# Finding the pressure that gives BeTe (zinc blende) a chosen maximum zone-centre phonon frequency without LO shift

In this example we want to find the pressure at which the maximum zone-centre phonon frequency without LO shift of BeTe (zinc blende) comes to 526.7 cm⁻¹, within 3.0 cm⁻¹. We answer this with calculations using LDA in Quantum ESPRESSO. Only 0, 2, 4 and 6 GPa are available as settings for the runs, and any answer must be chosen from among them.

At 0 GPa, the starting point of the search, the result is 487.8 cm⁻¹.

Since the first run sat at the edge of the available settings and its value was too low, all remaining candidates lie on one side. Of these, 2 GPa comes next, and it gives 507.3 cm⁻¹.

From a linear estimate based on the latest two runs, the target should be reached at about 4.0 GPa. We choose 4 GPa as the nearest setting and obtain 525.1 cm⁻¹.

That result is close enough to the target, 526.7 cm⁻¹, and the search ends after three runs.